# Tuning the mean nearest-neighbour distance of ScTaPb2O6 (Amm2) by biaxial strain in the (100) plane

Here we look for the biaxial strain in the (100) plane at which the mean nearest-neighbour distance of ScTaPb2O6 (Amm2) equals 2.0568 Å, within 0.0004 Å, based on PBE calculations in VASP. Runs are available only at the following settings: 0, +1.5, +3 and +4.5 %.

The first calculation is done at +1.5 % and comes out at 2.0548 Å. Too low so far. To find out which way to move, a second run is done at +3 %, with a result of 2.0520 Å.

A linear estimate based on the last two runs suggests +0.4 %. Since 0 % is the nearest setting available, that is where the next run goes. It gives 2.0569 Å. This result is close enough to the target of 2.0568 Å, and the search stops after three runs.